A target density of states near the Fermi level among crystals of space group Fm-3m

The goal is a density of states near the Fermi level of 0.305 states/eV per atom, with a tolerance of 0.020 states/eV per atom, among 12 crystals of space group Fm-3m. We work through them one by one with PBEsol calculations in SIESTA 5.4.2. Earlier calculations give us the volume per atom for each candidate. They are collected here:

```
candidate	volume per atom (Å³)
K2MoCl6	25.32
Ba2HfTaO6	13.90
Ba2ZrTaO6	14.06
Rb2PbClF6	21.30
Ba2TiTaO6	13.07
ScPb2AsS6	22.52
Li3Zn	15.41
Ca2TiMoO6	11.71
Pd3Sn	15.84
CuAu7	16.49
Sr2ZnReO6	12.37
ZnPb3	27.24
```

We can lean on what is known for crystals of space group Fm-3m. There, those with a larger volume per atom have mostly shown a higher density of states near the Fermi level, and this guides the choice.

First we calculate Sr2ZnReO6. The result is 0.430 states/eV per atom. The result is above the target, so we pick a crystal with a smaller volume per atom, namely Ca2TiMoO6 at 11.71 Å³, and get 0.313 states/eV per atom. So this crystal is the match, and the search ends after two runs.